We search 9 crystals of space group P2_1/m for one with a band gap of 0.49 eV, give or take 0.10 eV, running PBEsol in GPAW 26.7.0 for one candidate at a time. We take structures that were relaxed beforehand with rev-vdW-DF2, not with the method of these calculations.

The mean atomic mass is already known for every candidate:

\begin{tabular}{lr}
\hline
candidate & mean atomic mass (u) \\
\hline
Cd3SO6 & 46.53 \\
Ge2SeS & 64.07 \\
Sn3SO6 & 48.42 \\
Pb3SO6 & 74.97 \\
GeSnSe2 & 87.32 \\
Ge3SO6 & 34.59 \\
CrMoO6 & 30.49 \\
SnPbO2 & 89.48 \\
Ca3SO6 & 24.83 \\
\hline
\end{tabular}

Earlier results for crystals of space group P2_1/m show that those with a higher mean atomic mass mostly have a smaller band gap. This guides the choice of candidates.

We begin the search at Pb3SO6, which yields 2.77 eV. Above target, so a higher mean atomic mass is next: SnPbO2 (89.48 u) gives 0.47 eV. This crystal is the one the search looks for, so it stops here.